## Tuning the electron affinity of MgZnSe2 (R3m) by thickness of a film with (11-20) faces

At which thickness of a film with (11-20) faces does MgZnSe2 (R3m) reach an electron affinity of 3.84 eV, within 0.02 eV? We answer this with PBEsol calculations in the unnamed code. Any run has to use one of 6.1, 8.2, 10.2 and 12.2 Å.

First, at 6.1 Å: 3.55 eV. Starting from an extreme setting left just one direction open once the first value proved too low. Next in line is 10.2 Å, which yields 3.75 eV. That moved toward the target without reaching it. Further on, 12.2 Å gives 3.85 eV. This lies within the tolerance of the target, so the search ends after three runs.